## AlInP2 (P-4m2): setting the band gap by strain along [100] under uniaxial stress

The question is which strain along [100] under uniaxial stress brings the band gap of AlInP2 (P-4m2) to 1.210 eV, within 0.020 eV. Calculations with WC in FLEUR answer it. These calculations start from structures relaxed with PBEsol. The available settings are -3.6, -2.4, -1.2 and 0 %. No others can be run.

Starting at 0 % yields 1.495 eV.

The first setting lay at the edge of the range. The resulting value was too high. The search could only continue in one direction. It continued with −1.2 %. The value there is 1.392 eV.

A straight line through the last two results points to roughly −3.3 %. The next run uses −3.6 %, the nearest setting. It yields 1.164 eV.

The target lies between the results at −3.6 % and −1.2 %. The next run is at −2.4 %, between the two. It gives 1.282 eV.

The results for −3.6 % and −2.4 % straddle 1.210 eV. These settings are neighbours. Neither result is close enough. −3.6 % gives the nearest value, 1.164 eV. A straight line between the two results meets the target near −3.1 %.